**Setting the volume per atom of CdHgSeS (R3m) by varying the strain along [0001] under uniaxial stress**

Which strain along [0001] under uniaxial stress gives CdHgSeS (R3m) a volume per atom of 27.461 Å³, within 0.008 Å³? We address this with r2SCAN calculations in VASP. Calculations are available only at -1.5, -1, -0.5 and 0 %.

The initial setting is −1.5 %. It yields 27.359 Å³. The result to date is too low. The next step follows from the fact that stretching a crystal usually gives it more volume. Setting −1 % gives 27.411 Å³.

A straight line through the last two runs reaches the target near −0.52 %. The nearest available setting is −0.5 %. It gives 27.463 Å³. It matches 27.461 Å³ within the tolerance. The search ends after three runs.